Finding the pressure that gives Ag3AsSe3 (R3c) a chosen lattice parameter c

In this part I wanted to find out at which pressure the lattice parameter c of Ag3AsSe3 (R3c) reaches 8.150 Å, within 0.040 Å. To answer this I ran calculations with r2SCAN in VASP. I could only run the calculations at 0, 1.5, 3, 4.5 and 6 GPa.

I started at 0 GPa and got 8.965 Å. Because pressure usually shortens the lattice parameters, and my value was too high, I tried 1.5 GPa next and obtained 8.664 Å. From a linear estimate based on the last two runs, the target should be at about 4.1 GPa. I ran the closest available setting, 4.5 GPa, and got 8.279 Å. A straight line through the last two runs reaches the target at about 5.5 GPa. The nearest setting I could use was 6 GPa, and it gave 8.142 Å. Since this lies within the tolerance, I took it as the final result and stopped.